The target is a band gap of 0.857 eV for MoTeSe (P-3m1), with an accepted deviation of 0.007 eV. The required biaxial strain in the (0001) plane is found from a series of HSE06@PBE calculations in GPAW. Prior to these calculations, all structures were relaxed with PBE+D3(BJ). Runs are possible at the following settings only: -3.6, -2.4, -1.2 and 0 %.

The first run is made at 0 % and gives 0.774 eV. The first run was made at the extreme setting of the range, and the value obtained there was too low. Only settings on one side remain, so -1.2 % is run next. It gives 0.812 eV. A linear estimate places the target at about -2.6 %. Since -2.4 % is the nearest setting available, the next run is made there, with a result of 0.859 eV. The search therefore ends, the target of 0.857 eV having been reached within the tolerance after three runs.